The band gap of BP (zinc blende) as a function of the biaxial strain in the (001) plane

The aim of this part is to find the biaxial strain in the (001) plane at which the band gap of BP (zinc blende) reaches 1.517 eV, to within 0.020 eV, using G0W0@PBEsol calculations in VASP. The crystal structures used here had already been relaxed with PBE before these calculations were carried out. Only the settings 0, +0.75, +1.5 and +2.25 % were available for the runs.

I started with a run at +1.5 %, which gives 1.640 eV. This value is higher than the target, and to find out which way to go a second run was made at 0 %, which gives 1.925 eV. A straight line through the last two runs reaches the target at about +2.15 %, so the next run was made at the nearest available setting, +2.25 %, which gives 1.503 eV. This is close enough to the target of 1.517 eV, so the search ended after three runs.